For Ta2NbN3 (R32), the biaxial strain in the (10-10) plane is sought at which the in-plane stress equals −6.9 GPa within 1.0 GPa. All runs use r2SCAN in the unnamed plane-wave code. Calculations are available only at the following settings: -1.6, -0.8, +0.8 and +1.6 %.

Starting at +1.6 % yields 12.0 GPa. The value so far is too high. Since more stretching needs more tensile stress, the next setting is −0.8 %, on the side this points to. It gives −6.7 GPa. That result meets the target of −6.9 GPa within the tolerance, so no further runs are needed.